Finding the share of Ge replaced by Sn that gives Si5Ge3 (Amm2) its target lattice parameter a

The question for Si5Ge3 (Amm2) is at which share of Ge replaced by Sn its lattice parameter a reaches 4.09 Å, within 0.01 Å. We answer it with PET-OMat-S calculations in UPET. Keep in mind that the calculations can only be done at 0, 33.3, 66.7 and 100 %.

We start at 33.3 % and get 4.02 Å. That is too low, and one run does not show which way to move, so the second run goes at 0 %. It gives 3.94 Å.

A straight line through the last two runs reaches the target at about 62 %. The nearest available setting is 66.7 %, which gives 4.09 Å. The search ends here, since this is within the tolerance. Total: three runs.